The share of C replaced by Si giving a lattice parameter a of 4.4600 Å ± 0.0300 Å for TaC (rock salt) is sought. Runs are made with PBE in the unnamed code. The available settings are limited to 0, 25, 50, 75 and 100 %.

A first run at 25 % gives 4.6608 Å. This is too high. The direction is not known from one run, so a second run is made at 75 %. It gives 5.0006 Å.

Moving the other way, to 0 %, a value of 4.4765 Å is obtained. The value is within the tolerance, and the search was stopped here, after three runs.

All runs are collected below in the order performed.

| share replaced (%) | a (Å) |
|---|---|
| 25 | 4.6608 |
| 75 | 5.0006 |
| 0 | 4.4765 |